# Target band gap for SrSe (rock salt): search over share of Se replaced by Te

At which share of Se replaced by Te does the band gap of SrSe (rock salt) come to 1.632 eV, within 0.020 eV? Calculations with LDA (VWN) in FLEUR are used to answer this. All structures were relaxed with PBEsol before these calculations. Runs can be performed at 0, 25, 50, 75 and 100 %, and at no other setting.

Run 1 is made at 0 % and gives 2.001 eV. The first run used the extreme setting at one end of the available range, and its value was already too high. Only settings on one side of it could therefore bring the value down, and the next run used 50 %, which gave 1.708 eV.

Moving further in the same direction, the next run at 75 % gives 1.638 eV, since the last step was not sufficient. This meets the target within the tolerance. In total, three runs were needed.